Among 13 crystals of four elements, a crystal with a maximum zone-centre phonon frequency without LO shift of 1599.5 cm⁻¹ (tolerance 50.0 cm⁻¹) was sought. Each candidate was calculated in turn with PET-MAD-S 1.6 in UPET. From earlier calculations, the mean nearest-neighbour distance was available for every candidate:

| candidate | mean nearest-neighbour distance (Å) |
|---|---|
| ScV2IN2 (P-6m2) | 2.1461 |
| Na6LiCuS4 (C2/m) | 2.4918 |
| YGeSbS4 (I-4m2) | 2.7201 |
| LiAl2AgS4 (I-4) | 2.3231 |
| GaB2SbAs2 (P3m1) | 2.1463 |
| WSnTe2S2 (Imm2) | 2.5653 |
| TaSi3Ge3C (Cm) | 2.1187 |
| ZrTi3Si2Ge2 (Pmmm) | 2.6372 |
| LiScN2F2 (P2_1/c) | 1.7947 |
| HfTa2SiC4 (P3m1) | 2.0070 |
| MgGaInO4 (R3m) | 1.9840 |
| Ta2Nb2AsP3 (C2) | 2.5382 |
| ZnAg2SnH8 (P3m1) | 1.6993 |

Earlier results for crystals of four elements showed that those with a larger mean nearest-neighbour distance mostly had a lower maximum zone-centre phonon frequency without LO shift. This trend was used to choose the next candidate.

The search started with Ta2Nb2AsP3, which gave 375.9 cm⁻¹. Too low. The next candidate, ZnAg2SnH8, had a smaller mean nearest-neighbour distance (1.6993 Å) and gave 1912.0 cm⁻¹. Drawing a straight line through the last two points gave a mean nearest-neighbour distance of about 1.8700 Å. LiScN2F2, with 1.7947 Å, was nearest among those left and yielded 1584.2 cm⁻¹. The calculation for LiScN2F2 gave 1584.2 cm⁻¹, which met the target of 1599.5 cm⁻¹. In total, three runs were needed.